The question here is at which share of Cu replaced by Ag the volume per atom of Cu3AsS4 (I-42m) comes within 0.2 Å³ of 18.2 Å³. I answered it with r2SCAN calculations in VASP 6.6.1. Only the settings 0, 33.3, 66.7, 83.3 and 100 % are open to calculation here.

The first run, at 83.3 %, gives 21.8 Å³. That is too high, and one run does not show which way to go, so I made a second run at 33.3 %. It gives 19.5 Å³. A straight line through the last two runs reaches the target at about 5 %. The nearest setting available is 0 %, which gives 18.1 Å³. The result meets the target of 18.2 Å³ within the tolerance, so the search ends after three runs.

The following table repeats each run described above, in the sequence in which it was made.

| share replaced (%) | volume per atom (Å³) |
|---|---|
| 83.3 | 21.8 |
| 33.3 | 19.5 |
| 0 | 18.1 |